At which biaxial strain in the (001) plane does the band gap of KMgF3 (cubic perovskite) reach 6.844 eV, within 0.010 eV? We answered this with calculations using LDA in FLEUR. Before the calculations, the structures were relaxed with a different method, PBEsol. Calculations are available only at 0, +0.8, +1.6 and +2.4 %, so the answer is limited to these settings.

At +1.6 %, the starting point, the result is 6.750 eV. This is too low, and since one run does not show which way to go, we made a second run at +0.8 %, which gives 6.838 eV. That is close enough to the target, 6.844 eV, and the search stops here after two runs.